Setting biaxial strain in the (100) plane to reach a chosen mean nearest-neighbour distance in GeSnTe2 (C2/m)

This brief records a search for the biaxial strain in the (100) plane that brings the mean nearest-neighbour distance of GeSnTe2 (C2/m) to 3.007 Å, to within 0.001 Å, using PET-MAD-S 1.6 as implemented in UPET. Results can be obtained at -1.5, -0.75, 0, +0.75 and +1.5 %. Intermediate or additional settings are not available.

The first run, at 0 %, gives 3.004 Å. The first value lies below the target. To determine which way to proceed, a second calculation is made at −1.5 %, giving 3.010 Å. A straight line through the last two runs reaches the target at about −0.75 %. The nearest available setting, −0.75 %, gives 3.007 Å. With this result inside the tolerance, the search stops.